For 12 crystals that contain carbon, the aim is to find one with a static permittivity of 12.2 (tolerance 0.5). The static permittivity was obtained one candidate at a time, using PBEsol in VASP.

For each candidate, minimum direct gap is already known from earlier calculations and is listed here:

| candidate | structure | minimum direct gap (eV) |
|---|---|---|
| KCNO | R3m | 4.7 |
| BaCaC2O6 | R-3m | 4.2 |
| Si2CO6 | C2 | 6.3 |
| CsAlC2O6 | R-3 | 4.8 |
| Zr2CN4 | P-3m1 | 2.2 |
| BaC2 | I4/mmm | 2.1 |
| ZnSiCS | P3m1 | 2.2 |
| Al5C3N | P6_3/mmc | 2.1 |
| B2CS | R3m | 2.8 |
| SiCN2 | Pmn2_1 | 2.3 |
| SiCO4 | F-43m | 5.9 |
| Si7GeC8 | F-43m | 1.3 |

Among crystals that contain carbon, static permittivity mostly falls as minimum direct gap rises according to earlier results. This trend was used to pick the next candidate.

For KCNO, taken as the first candidate, 4.1 is obtained. This is too low, so a crystal with a smaller minimum direct gap is taken next: BaC2, with a minimum direct gap of 2.1 eV. It gives 12.1. This crystal is thus the one that was sought, found after two runs.